### Crystals that contain boron with a desired formation energy

Among 11 crystals that contain boron, we seek one with a formation energy of -0.9091 eV/atom ± 0.0500 eV/atom, computing candidates in turn with r2SCAN+D3(BJ) using VASP.

Each candidate's mean atomic mass is available beforehand:

\begin{tabular}{lrr}
\hline
candidate & structure & mean atomic mass (u) \\
\hline
AlBN2 & Pmm2 & 16 \\
B2SbN & Cmm2 & 39 \\
InB3N4 & Imm2 & 25 \\
B2PN & P3m1 & 17 \\
GaB3P2N2 & Cm & 24 \\
InB3As2N2 & Imm2 & 41 \\
B6PN5 & Amm2 & 14 \\
AlGa2BP4 & Pmm2 & 38 \\
B4PN3 & R-3m & 15 \\
GaB3As2N2 & Imm2 & 35 \\
In3B5N8 & P3m1 & 32 \\
\hline
\end{tabular}

Among crystals that contain boron, a higher mean atomic mass has mostly gone with a higher formation energy in earlier results, and this guides the search. AlGa2BP4 is tried first, with a formation energy of 0.1132 eV/atom. To lower the result, the next candidate has a lower mean atomic mass: B2PN at 17 u, yielding -0.0245 eV/atom. The value is too high. B6PN5, with a lower mean atomic mass (14 u), gives -0.9046 eV/atom. This crystal fulfils the requirement, and the search is complete after three runs.